### The biaxial strain in the (001) plane that gives BaYSe2F (P4/mmm) a chosen band gap

At which biaxial strain in the (001) plane does BaYSe2F (P4/mmm) have a band gap of 1.462 eV, to within 0.006 eV? We address this with PBEsol calculations in FLEUR MaX-R8.1. Before these calculations, all structures had been relaxed with r2SCAN. The set of possible settings was limited to -3, -2, -1 and 0 %.

The first run, at 0 %, gives 1.494 eV. Since the first setting lies at one end of the range, a result that is too high leaves only one side open. The search moves to -2 %. This run gives 1.418 eV.

Fitting a straight line to the last two runs points to about -0.8 %. We take -1 % as the nearest option. The result is 1.458 eV. The result is within the tolerance. No further runs are needed.